Among 10 crystals that contain nitrogen, I looked for one with a band gap of 4.0 eV (within 0.2 eV), calculating candidates one by one with revTPSS in VASP. Before these calculations, the structures were relaxed with a different method, r2SCAN+D3(BJ). The mean atomic mass is already known for all candidates:

```
candidate  structure  mean atomic mass (u)
CdSiN2         P-6m2                    42
FeSn2C6N6        P-3                    30
ScB5N6         P-62m                    15
InB5N6         P-62m                    21
AlB5N6         P-62m                    14
GaB5N6         P-62m                    17
AlB3P2N2      P2_1/m                    19
InB3P2N2      P2_1/m                    30
ZnSiN2         P-6m2                    30
AgS2N           Imm2                    46
```

The choice of the next candidate is guided by earlier results for crystals that contain nitrogen, in which a higher mean atomic mass mostly coincided with a smaller band gap.

1. The first candidate is InB5N6, with a calculated band gap of 3.2 eV.
2. That is too low, so the next candidate should have a lower mean atomic mass: GaB5N6, at 17 u. It gave 4.0 eV.

This is the crystal in question, and the search ends after two runs.